The aim is to identify the volume per atom for which W (Pm-3m) exhibits a pressure of 2.0 GPa within 3.0 GPa. The calculations employ BLYP as implemented in VASP. The available runs are restricted to settings of 17.564, 18.328, 19.855 and 21.382 Å³.

A first calculation is made at 19.855 Å³, giving −6.3 GPa.

The value obtained so far is too low. Since a smaller volume means a higher pressure, the next run used 18.328 Å³, which gave 9.4 GPa.

The target of 2.0 GPa lies between the results for 18.328 Å³ and 19.855 Å³, which are neighbouring settings, but neither result falls within the tolerance. The closer of the two is 18.328 Å³, at 9.4 GPa. Linear interpolation between them reaches the target at approximately 19.05 Å³.